## Searching films that contain scandium for a target minimum direct gap

We look for a crystal among 13 films that contain scandium with a minimum direct gap of 3.2 eV. A result within 0.1 eV counts. Each candidate is calculated on its own with PBEsol in VASP.

We already have the mean nearest-neighbour distance for each candidate from earlier calculations. Here they are.

| candidate | crystal structure | film | mean nearest-neighbour distance (Å) |
|---|---|---|---|
| ScAlO3(001) | Pnma | 4.9 Å | 1.881 |
| ScGaN2(001) | Fd-3m | 4.4 Å | 2.110 |
| ScAlGaN3(110) | I4mm | 6.5 Å | 2.029 |
| Sc2GeTe4(100) | I-4m2 | 5.8 Å | 2.760 |
| CuScO2(10-10) | R-3m | 5.5 Å | 1.822 |
| MgScSe2I(100) | I-4m2 | 8.5 Å | 2.635 |
| Sc4AlInN6(010) | C2/m | 9.4 Å | 2.067 |
| ScOF(010) | P2_1/c | 10.2 Å | 2.019 |
| ScGaO3(100) | C2/m | 18.8 Å | 1.886 |
| ScAl2InO6(10-10) | P-3m1 | 11.2 Å | 1.899 |
| ScZnAlO4(11-20) | R3m | 8.0 Å | 1.892 |
| Sc2InN3(010) | Immm | 4.5 Å | 2.186 |
| Sc2AlN3(001) | Immm | 18.3 Å | 2.095 |

I used a trend from earlier results for films that contain scandium. In these, a larger mean nearest-neighbour distance mostly comes with a smaller minimum direct gap.

The first candidate is ScAlGaN3(110). Its minimum direct gap comes out as 1.5 eV. That value is too low. We move to a smaller mean nearest-neighbour distance and take ScAlO3(001), whose mean nearest-neighbour distance is 1.881 Å. The result is 3.4 eV. From the last two results, a straight line suggests a mean nearest-neighbour distance near 1.897 Å. We take ScAl2InO6(10-10), whose mean nearest-neighbour distance is 1.899 Å. The result is 1.9 eV. The value is too low, so the next crystal needs a smaller mean nearest-neighbour distance. We try ScGaO3(100) (1.886 Å) and get 3.5 eV. Since the result is too high, we look for a larger mean nearest-neighbour distance. ScZnAlO4(11-20) has 1.892 Å. Its result is 3.2 eV. It meets the target within the tolerance. The search needed five runs to find this crystal.